Among 11 crystals of space group Cmm2, I wanted one with a volume per atom of 16.2 Å³, to within 0.6 Å³. The volume per atom was calculated with PBE in Quantum ESPRESSO for one candidate at a time.

I had the mean atomic mass for every candidate beforehand. Here it is:

```
candidate     mean atomic mass (u)
Nb2WMo                         116
Hf2TiSiO8                       47
Zn3CdSe2S2                      66
SrCaZn5Ni5                      62
FeCo7                           59
AlIn2BSb2As2                    83
Al3GaAs2N2                      41
MnCo7                           58
ZnCd3Te2Se2                    102
Al2GaInAs2N2                    52
Ta3NbWMo3                      138
```

In earlier results for crystals of space group Cmm2, the volume per atom is mostly larger when the mean atomic mass is higher. This trend guides the choice.

I began with FeCo7 and got 10.9 Å³. Too low. I moved to AlIn2BSb2As2, whose mean atomic mass is higher at 83 u, and got 26.5 Å³. The linear estimate from the last two points gives a mean atomic mass of about 67 u. Of the remaining crystals, Zn3CdSe2S2 comes closest at 66 u, with 23.2 Å³. To bring the value down I chose SrCaZn5Ni5, with a lower mean atomic mass (62 u). It gives 15.9 Å³. That matches the target of 16.2 Å³ within the tolerance, so this crystal is the one, found after four runs.